At which pressure does the isotopically pure lattice thermal conductivity at 300 K of AlGaB2N4 (R3m) reach 37.0 W/(m K), within 1.0 W/(m K)? We answer this with PBEsol calculations in VASP. Our setup supports runs at 0, 3, 6 and 9 GPa only.

The search begins at 0 GPa, with a result of 30.2 W/(m K).

The first run uses a setting at the end of the available range and gives a value that is too low. Only settings on one side remain, so the next run uses 3 GPa, which gives 37.4 W/(m K). The result matches the target of 37.0 W/(m K) within the tolerance, and the search stops after two runs.